For Si3C (P3m1), the aim is to find the thickness of a film with (11-20) faces at which the mean nearest-neighbour distance comes to 1.987 Å, within 0.001 Å, using PBEsol calculations in Quantum ESPRESSO. Only the settings 5.1, 6.7, 8.4 and 10.1 Å were available for the runs.

The first run, at 5.1 Å, gives 1.969 Å.
Because the opening run already used the outermost setting and came out too low, the search could move in one direction only. The next run used 6.7 Å, with the result 1.973 Å.
Since the last step did not go far enough, 10.1 Å comes next, giving 1.995 Å.
With the target bracketed by the runs at 6.7 Å and 10.1 Å, the setting 8.4 Å in between is chosen next. The result is 1.987 Å.
Since this result is close enough to the target of 1.987 Å, the search ends.